We look for the strain along [1-100] under uniaxial stress that brings the volume per atom of Ga3In3AsP5 (P3m1) to 23.17 Å³, with a tolerance of 0.02 Å³, using PET-MAD-S 1.6 calculations in UPET 0.3.1. Calculations can only be run at the following settings: -2, -1, 0, +1 and +2 %.

We start at +1 %, which gives 23.51 Å³. Our value is too high. It is known that stretching a crystal usually gives it more volume, so the search continues with 0 %. This gives 23.39 Å³.

A straight line through the last two runs reaches the target at about -1.8 %. The nearest available setting is -2 %, which gives 23.16 Å³. This is within the tolerance, so the search stops here.